The question for this part of the work was which of 10 films that contain selenium reaches a surface energy of 0.279 J/m², within 0.008 J/m². We answered it with AM05 calculations in SIESTA, one candidate after another.

The table below lists the mean nearest-neighbour distance of the candidates, taken from calculations carried out earlier.

| candidate | crystal structure | film | mean nearest-neighbour distance (Å) |
|---|---|---|---|
| ZnCd2SeS2(11-20) | P3m1 | 6.2 Å | 2.42 |
| CdHgTeSe(11-20) | R3m | 8.9 Å | 2.67 |
| Cd2SeS(11-20) | R3m | 4.2 Å | 2.51 |
| Na4SeS(101) | P4/mmm | 15.3 Å | 2.86 |
| Cd3TeSeS(010) | Cm | 4.3 Å | 2.55 |
| Zn5TeSe2S2(100) | I-4m2 | 6.1 Å | 2.39 |
| NaBiSeS(11-20) | R3m | 4.1 Å | 2.64 |
| MgZnSe2(10-10) | P6_3mc | 7.2 Å | 2.46 |
| SrMgTeSe(11-20) | R3m | 4.3 Å | 2.72 |
| MgCd2HgSe4(010) | Cm | 10.7 Å | 2.61 |

For films that contain selenium, previous results indicate that the surface energy tends to be lower where the mean nearest-neighbour distance is larger, and the choice of the next candidate followed this trend.

Our starting point was Cd3TeSeS(010), for which the calculation gave 0.235 J/m².

The result was too low. We therefore chose a candidate with a smaller mean nearest-neighbour distance, MgZnSe2(10-10) with 2.46 Å, and obtained 0.404 J/m².

The last two results, joined by a straight line, suggest a mean nearest-neighbour distance of about 2.53 Å. The nearest remaining candidate is Cd2SeS(11-20) (2.51 Å), for which we found 0.279 J/m².

With this result the sought crystal had been found, and no further candidates were examined.